### Which of the crystals that contain germanium has the wanted transverse speed of sound

Among 15 crystals that contain germanium, we look for one that reaches a transverse speed of sound of 3.09 km/s, within 0.10 km/s, calculating each candidate with MACE-MPA-0 in MACE 0.3.16. We start from the mean atomic mass of each candidate, which the table gives:

```
candidate         structure  mean atomic mass (u)
LiAlGe         half-Heusler                  35.5
Zr2Si3GeN8             C2/m                  32.2
Sc10Si3Ge3            P-62m                  47.0
In2CuGeO6             P-6m2                  46.2
Ni2Pd2SiGe3              Pm                  72.0
HfSiGeSnO8            I-4m2                  43.8
Li4GeSn3N4O4             P1                  36.0
MnPtGe             P4_2/mmc                 107.5
HfSi2GeO8              Pmmm                  36.3
Zr2Pt2SiGe3            Pmm2                 102.3
Ba6GeSnO2             Fm-3m                 104.7
Co3NiSiGe                Pm                  56.0
Si4Ge3SnPb3C5            Pm                  70.7
Ge4SnC                 P2_1                  70.2
ZrSi3Ge2C2               Cm                  43.1
```

Among crystals that contain germanium, a higher mean atomic mass mostly goes with a lower transverse speed of sound, as earlier results show. The search uses this to choose its candidates.

The search starts with Li4GeSn3N4O4, whose transverse speed of sound comes out as 2.97 km/s.

The value falls short, so the search moves to a lower mean atomic mass. Zr2Si3GeN8, at 32.2 u, returns 4.76 km/s.

Too high, so we pick a crystal with a higher mean atomic mass, namely LiAlGe at 35.5 u. It yields 3.16 km/s.

This crystal is therefore the one the search looks for.